# Crystals that contain silicon screened by density

Among 10 crystals that contain silicon, one with a density of 9.58 g/cm³, within 0.30 g/cm³, was sought. Each candidate was calculated in turn with RPBE in the unnamed code.

The following table lists the mean atomic mass of each candidate, which was known before any calculation.

```
candidate,structure,mean atomic mass (u)
Ni3Si,Cu3Au type,51
WSi2,I4/mmm,80
SiC,zinc blende,20
NiSi,Pnma,43
SiO2,rutile,20
ZrSi2,Cmcm,49
OsSi,CsCl type,109
TaSi2,P6_422,79
MoSi2,P6_222,51
SiO2,P3_121,20
```

In earlier results for crystals that contain silicon, those with a higher mean atomic mass mostly also had a higher density, and this trend guided the search.

First, NiSi was calculated, giving 5.78 g/cm³. Since the value was too low, TaSi2 was calculated next, as its mean atomic mass of 79 u was higher. The result was 8.83 g/cm³. The straight line through the two latest results met the target at a mean atomic mass of about 88 u, and WSi2, at 80 u, was the nearest candidate left. It gave 9.60 g/cm³. The target of 9.58 g/cm³ was met by WSi2, at 9.60 g/cm³, after three runs.